Crystals of space group P2_1/c that contain oxygen screened for a target longitudinal speed of sound

This memo describes a search among 12 crystals of space group P2_1/c that contain oxygen for a crystal whose longitudinal speed of sound is 3.71 km/s, within 0.20 km/s. Each candidate is calculated in turn with MACE-MPA-0 in MACE. The following table gives the volume per atom of the candidates, based on earlier calculations.

| candidate | volume per atom (Å³) |
|---|---|
| VWO4 | 11.7 |
| IrRuO4 | 10.1 |
| Ge2O3 | 11.6 |
| Sr2ZrHfO6 | 14.1 |
| ScNbO4 | 11.3 |
| BaPO3 | 18.3 |
| NbAlO4 | 9.7 |
| Y2Si2O7 | 13.3 |
| BaZrAl2O6 | 14.3 |
| Sn2Sb2O7 | 20.1 |
| YScGa2O6 | 12.2 |
| Li2ZnO2 | 11.0 |

For crystals of space group P2_1/c that contain oxygen, earlier results indicate that the longitudinal speed of sound is mostly lower where the volume per atom is larger. The choice of candidates follows this trend.

We start with BaZrAl2O6, which gives 6.68 km/s. The result is above the target. We therefore move to a crystal with a larger volume per atom, namely Sn2Sb2O7 (20.1 Å³), which gives 3.37 km/s. A straight line through the last two results puts the target at a volume per atom of about 19.5 Å³. Of the candidates left, BaPO3 comes nearest, at 18.3 Å³, and it gives 3.84 km/s. The result lies within the tolerance, which makes this the crystal the search set out to find.